This section identifies which of 12 crystals that contain aluminium has an effective hole mass of 0.7 mₑ, within 0.1 mₑ. The effective hole mass is calculated for one candidate at a time with PBEsol in GPAW 26.7.0.

Each candidate's minimum direct gap has been determined in earlier calculations. The values are as follows.

| candidate | minimum direct gap (eV) |
|---|---|
| AlIn4As3P2 (C2) | 0.4 |
| Al3B3SbP2N3 (P31m) | 0.5 |
| RbKAl2H8 (Cmmm) | 2.3 |
| Al4AsP3 (I-42m) | 1.4 |
| LaAlGaSb3 (P3m1) | 0.4 |
| ScAl2BiO6 (R32) | 2.4 |
| Al3In3As5P (Cm) | 0.7 |
| InAlN2 (Pmn2_1) | 1.1 |
| Al3BiO6 (R3) | 2.7 |
| Al4AsP3 (P-43m) | 1.2 |
| AlGa2As3 (Cm) | 0.7 |
| AlBiS3 (P2_1/m) | 1.4 |

The choice of candidates rests on a trend seen in earlier results for crystals that contain aluminium, where a larger minimum direct gap mostly comes with a larger effective hole mass.

The initial calculation, for InAlN2, yields 0.4 mₑ. A result below the target calls for a crystal with a larger minimum direct gap. The next candidate, Al4AsP3 (I-42m) (1.4 eV), gives 0.3 mₑ. The result for Al4AsP3 (I-42m) moved away from the target, contrary to the rule of thumb, so the minimum direct gap does not determine the outcome alone. The search continues. A result below the target calls for a crystal with a larger minimum direct gap. The next candidate, ScAl2BiO6 (2.4 eV), gives 1.2 mₑ. Since the result is too high, RbKAl2H8 is chosen next for its smaller minimum direct gap (2.3 eV). Its calculation yields 0.8 mₑ. The calculation for RbKAl2H8 gives 0.8 mₑ, which meets the target of 0.7 mₑ. The search required four runs.